**Candidates among crystals with the rutile structure that contain fluorine for a required maximum zone-centre phonon frequency without LO shift**

Calculations with PBEsol in VASP 6.6.1 were performed for one candidate at a time, in order to identify among 9 crystals with the rutile structure that contain fluorine one whose maximum zone-centre phonon frequency without LO shift is 473.65 cm⁻¹, within 5.00 cm⁻¹.

The volume per atom of each candidate, as known from earlier calculations, is listed in the following table.

| candidate | volume per atom (Å³) |
|---|---|
| VF2 | 12.1 |
| MnF2 | 12.9 |
| NiF2 | 10.9 |
| MgF2 | 10.9 |
| PdF2 | 13.4 |
| ZnF2 | 11.7 |
| CaF2 | 15.7 |
| BeF2 | 7.5 |
| SnF2 | 18.9 |

The selection was guided by earlier results for crystals with the rutile structure that contain fluorine, in which a larger volume per atom is mostly accompanied by a lower maximum zone-centre phonon frequency without LO shift. The calculation for MnF2, taken first, gave 463.62 cm⁻¹. Too low a result led to the choice of a crystal with a smaller volume per atom, namely VF2 (12.1 Å³), which yielded 470.96 cm⁻¹. This crystal was therefore identified as the one sought, after two runs.